This section finds the share of Al replaced by In giving GaAlN2 (P3m1) a Poisson's ratio of 0.2501, within 0.0020, using r2SCAN calculations in the unnamed plane-wave code. No runs are provided outside the set 0, 33.3, 66.7 and 100 %.

The first run, at 66.7 %, gives 0.2797. The value is above the target, and the direction of change is not yet known. A second run at 33.3 % gives 0.2625. The last two runs, joined by a straight line, give an estimate of 9 %. At 0 %, the nearest setting available, the result is 0.2504. This value meets the target within the tolerance, and the search is finished after three runs.

Table of runs, in the order performed:

```
share replaced (%),Poisson's ratio
66.7,0.2797
33.3,0.2625
0,0.2504
```